We searched 11 crystals of space group P4/mmm for one with an elastic constant C13 of 25 GPa (within 5 GPa). Candidates were calculated one after another with PET-OMat-S in UPET. The volume per atom of each candidate was already known from earlier calculations and is listed below.

\begin{tabular}{lr}
\hline
candidate & volume per atom (Å³) \\
\hline
Ti2NbRu3 & 15.09 \\
LaZn2Re & 19.12 \\
Zr2AgPt & 19.58 \\
MgCuSbBr & 23.25 \\
ZnAl6Hg & 17.49 \\
FePdPt2 & 14.80 \\
Ni7CuC2 & 10.42 \\
Ru2SiGe & 13.31 \\
Al6CoAg4Pt & 15.54 \\
HfCdSeO2 & 18.33 \\
TaNbRu2 & 16.17 \\
\hline
\end{tabular}

Among crystals of space group P4/mmm, a larger volume per atom had mostly gone with a lower elastic constant C13 in earlier results, and we chose candidates accordingly. First calculated was FePdPt2, with an elastic constant C13 of 150 GPa. The value was above the target. We moved to a larger volume per atom and took MgCuSbBr (23.25 Å³), which gave 24 GPa. It was within the tolerance, so this crystal was the one sought and the search stopped.